At which pressure does the lattice parameter a of SrF2 (fluorite) hit 5.69 Å, within 0.01 Å? We find out by running PBE+D4 calculations in VASP. We can run the calculations at 0, 2, 4, 6 and 8 GPa and at no other settings.

First up is 0 GPa, giving 5.84 Å. So far the result is too high. We know that pressure usually shortens the lattice parameters, so that points to 4 GPa as the next setting. It gives 5.73 Å. A straight line through the last two runs reaches the target at about 5.5 GPa. The nearest available setting is 6 GPa, which gives 5.69 Å. The search ends here, since this is within the tolerance. Total: three runs.